Here are 13 crystals that contain tantalum. We want one whose density comes to 10.5 g/cm³, within 0.3 g/cm³. Candidates are calculated one after another with HSE06 in the unnamed plane-wave code. The following table lists the known mean atomic mass of each candidate:

```
candidate,mean atomic mass (u)
TaV6 (I4/mmm),70
LiTaSe3 (R3c),85
Ta3C2 (P-3m1),113
TiTa4Mo (C2/m),145
Ta6Si2Ge (P-62m),135
SrTa2O6 (P-31m),61
TiTaW2 (Heusler),149
TaO2 (P4_2/mnm),71
ZrTa2MoSi2 (Fmm2),101
Ta2V2CN (P3m1),82
Ta2Se5 (Cmmm),108
LaTaO4 (Cmc2_1),64
ZrTaV4 (Cm),79
```

In earlier results for crystals that contain tantalum, those with a higher mean atomic mass mostly had a higher density. This rule shapes which candidate comes next.

1. The first calculation is for TiTa4Mo. It yields 13.8 g/cm³.
2. This is above the target. A candidate with a lower mean atomic mass should help, and Ta3C2 has one, at 113 u. Its result is 14.8 g/cm³.
3. Against expectation, the result for Ta3C2 drifts away from the target. So the mean atomic mass is only part of the picture. The search carries on. Result too high. Moved to a lower mean atomic mass with TaO2 (71 u): 10.1 g/cm³.
4. A linear estimate from the last two results points to a mean atomic mass near 75 u. The closest remaining candidate is ZrTaV4, with 79 u. Its result is 8.5 g/cm³.
5. With ZrTaV4, the value went the wrong way. The mean atomic mass clearly does not tell the whole story. We continue. ZrTa2MoSi2 follows, chosen for its higher mean atomic mass of 101 u. Result: 10.3 g/cm³.

This crystal matches 10.5 g/cm³ closely enough. The search is over.